At which biaxial strain in the (110) plane does the strain normal to the plane of Cu3N (ReO3 type) reach -0.9 %, within 0.2 %? We answer this with calculations using PBEsol in the unnamed plane-wave code. Only the following settings can be used in a run: -1.6, -0.8, +0.8 and +1.6 %.

At -0.8 %, the first run gives 0.9 %.

The next run uses +0.8 % and gives -0.9 %. This choice follows from two facts: the value so far is too high, and a crystal that is stretched in a plane usually gets thinner across it. This is within the tolerance, so the search ends.